So we have 11 crystals that contain aluminium to pick from. Target band gap: 2.789 eV, tolerance 0.090 eV. Calculations are WC in FLEUR, one crystal at a time. One thing to know: the crystal structures came from an earlier relaxation with PBE. First, the mean atomic mass. We already have it for all of them:

<table>
<tr><th>candidate</th><th>structure</th><th>mean atomic mass (u)</th></tr>
<tr><td>AlInO3</td><td>R32</td><td>38.0</td></tr>
<tr><td>YAl4N5</td><td>R-3m</td><td>26.7</td></tr>
<tr><td>Y3Al2</td><td>P4_2/mnm</td><td>64.1</td></tr>
<tr><td>Al3BSb2As2</td><td>Pmm2</td><td>60.6</td></tr>
<tr><td>AlNi</td><td>C2/m</td><td>42.8</td></tr>
<tr><td>YSc2Al2N5</td><td>C2/m</td><td>30.3</td></tr>
<tr><td>AlCo</td><td>CsCl type</td><td>43.0</td></tr>
<tr><td>ScAlO3</td><td>I4/mcm</td><td>24.0</td></tr>
<tr><td>NbAlFe2</td><td>Heusler</td><td>57.9</td></tr>
<tr><td>AlNi2Ge</td><td>P4/mmm</td><td>54.2</td></tr>
<tr><td>GaAlP2</td><td>R3m</td><td>39.7</td></tr>
</table>

In crystals that contain aluminium, earlier results link the two the other way round. A higher mean atomic mass mostly means a smaller band gap. We let that steer the choice.

1. First candidate: YSc2Al2N5. Result: 0.567 eV.
2. That's below the target. We go for a lower mean atomic mass: ScAlO3, with 24.0 u. Result: 2.775 eV.

So this is the crystal we were looking for.